# Elastic constant C13 of BeO (wurtzite) as a function of pressure

At which pressure does the elastic constant C13 of BeO (wurtzite) come to 124.26 GPa? The answer is found by calculations with PBEsol in Quantum ESPRESSO 7.5. A deviation of up to 2.00 GPa is accepted. Runs are possible only at the following settings: 0, 3, 6 and 12 GPa.

The search starts at 0 GPa. The result is 91.21 GPa. An extreme setting was used first. Its result is too low. This leaves the settings on one side only. The workflow selects 3 GPa from them and obtains 99.63 GPa. A linear estimate from the last two runs puts the target near 11.8 GPa. The closest setting that can be used is 12 GPa. It gives 124.89 GPa. This meets the tolerance. The workflow ends the search.